A series of G0W0@PBE calculations in ABINIT 10.8.3 was undertaken to establish the strain along [110] under uniaxial stress at which the minimum direct gap of ZrHfO4 (P-4m2) lies within 0.020 eV of 5.904 eV. Prior to these calculations, the crystal structures had been relaxed with PBEsol. The available settings are limited to 0, +1, +2 and +3 %, and calculations at intermediate values are not possible.

The initial run was made at 0 % and produced 6.008 eV. The first run used the setting at one end of the range, and its value came out too high. That leaves only the settings on one side, so +1 % is tried next. It gives 5.914 eV. The result is within the tolerance, so no further runs are required.